Calculations with PBE in VASP seek the strain along [010] under uniaxial stress at which the transverse strain of YTaO4 (P2/c) equals 0.45 %, within 0.04 %. Runs can be made at -2, -1, +1 and +2 % only.

The search starts at -1 %. This gives 0.21 %.

The result so far was too low. Since a crystal that is stretched in one direction usually shrinks across it, the next run used -2 %. It gave 0.44 %.

The value is within the tolerance of the target, so the search stopped.